Ce3TaCl3O6 (P6_3/m): finding the biaxial strain in the (0001) plane that gives the wanted density

At which biaxial strain in the (0001) plane does the density of Ce3TaCl3O6 (P6_3/m) come to 6.632 g/cm³, within 0.010 g/cm³? We run PBEsol calculations in VASP to find out. We restrict the search to 0, +0.8, +1.6 and +2.4 %, since the setup allows runs at these settings only.

At 0 %, the first calculation yields 6.880 g/cm³. The result so far is too high. Since stretching a crystal usually lowers its density, the search moves to +1.6 %, which gives 6.712 g/cm³.

The last two runs define a straight line that meets the target at roughly +2.36 %. We take +2.4 %, the nearest available setting, and obtain 6.627 g/cm³. This lies within the tolerance, and the search closes after three runs.